Calculations with rVV10 in VASP are used to find the pressure at which H10C14SNO (P2_1/c) has a band gap of 1.091 eV, to within 0.004 eV. At settings other than 0, 0.5, 1, 1.5 and 2 GPa, no runs could be done.

We start at 0 GPa, which gives 1.119 eV.

With the first run at the limit of the range and its value too high, only the settings on the far side were left to try. 0.5 GPa came next and gave 1.090 eV.

The difference from the target is within the tolerance, and the search was complete after two runs.

An interpolation between the runs gives about 0.483 GPa as the setting for exactly 1.091 eV.